Matching a wanted density across crystals of space group P4mm

Which of 15 crystals of space group P4mm has a density of 8.78 g/cm³, within 0.30 g/cm³? The density is calculated with PBEsol in the unnamed code, one candidate at a time.

For all candidates, the mean atomic mass is known in advance:

| candidate | mean atomic mass (u) |
|---|---|
| CsTi2PC | 54.33 |
| TiTaRhRu | 108.20 |
| Ni2Pt2SiGe | 101.38 |
| HfTiPb2O6 | 73.68 |
| Al3NiRhRu | 57.27 |
| LuFeBC | 63.41 |
| YbZrWO6 | 60.46 |
| IrRuSiGe | 98.50 |
| WMoO6 | 46.97 |
| InNi2Bi | 110.30 |
| TiAlCoPt | 82.22 |
| CuIrMo2 | 111.92 |
| TaAl3Cu2 | 64.83 |
| Al3CoNiRu | 49.94 |
| AlCu2Ag | 65.49 |

For crystals of space group P4mm, earlier results link mean atomic mass and density: where the mean atomic mass is higher, the density is mostly higher. This trend guides the choice.

The first candidate is CsTi2PC, with a density of 3.80 g/cm³. The result is too low. With a higher mean atomic mass of 98.50 u, IrRuSiGe is next and gives 12.22 g/cm³. A straight line through the last two results puts the target at a mean atomic mass of about 80.45 u. Of the remaining candidates, TiAlCoPt comes nearest, at 82.22 u, and gives 10.06 g/cm³. Joining the last two results by a straight line gives a mean atomic mass of about 72.57 u. Among those left, HfTiPb2O6, at 73.68 u, is nearest. Its result is 9.15 g/cm³. Linear estimate for the mean atomic mass: about 70.21 u. The nearest remaining candidate, AlCu2Ag at 65.49 u, gives 8.08 g/cm³. Outcome of the search: no crystal found. The guiding rule, applied to the data collected, narrows the mean atomic mass of the wanted crystal to the range from 65.49 u to 73.68 u. No candidate left untried has a mean atomic mass inside it. Closest so far: HfTiPb2O6, at 9.15 g/cm³.